Search over pressure for MgSn5O6 (Cm): the volume per atom should come to 17.404 Å³ within 0.200 Å³. Calculations: SevenNet-l3i5+D3(BJ), SevenNet 0.13.0. The available settings are 0, 3, 6 and 9 GPa, and no runs can be made at other values.

The first run, at 6 GPa, gives 14.994 Å³. The value so far is too low. Since pressure lowers the volume per atom, the next setting is 0 GPa, which gives 17.487 Å³. That lies close enough to the target of 17.404 Å³, and the search stops here after two runs.